One candidate at a time, the interlayer binding energy of 8 sheets that contain tellurium is calculated with rVV10 in the unnamed plane-wave code until one lies within 0.006 J/m² of 0.400 J/m².

Listed below is the layer spacing of every candidate, as obtained in earlier calculations.

| candidate | form | layer spacing (Å) |
|---|---|---|
| SnSb2Te4 | parallel, Te over Te | 15.12 |
| GePbTeSe2 | parallel, Se over Pb | 10.21 |
| GaGeSbTe4 | parallel, Te over Te | 14.76 |
| BiSbTeSe2 | parallel, Se over Bi | 10.17 |
| WTeSe | turned 180°, Se over a hollow | 6.96 |
| GeBi2Te3Se | turned 180°, Se over Bi | 14.21 |
| As2Te2S | parallel, Te over Te | 10.41 |
| SnBiSbTe4 | turned 180°, Te over Te | 15.18 |

Guiding the choice is a trend seen in earlier results for sheets that contain tellurium, where a larger layer spacing mostly goes with a lower interlayer binding energy.

Starting with SnSb2Te4, the calculation gives 0.249 J/m². With the result too low, As2Te2S is chosen for its smaller layer spacing of 10.41 Å. It yields 0.295 J/m². The value lies below the target, so the search turns to a smaller layer spacing and takes WTeSe, at 6.96 Å. This gives 0.402 J/m². Thus the crystal being looked for is found after three runs.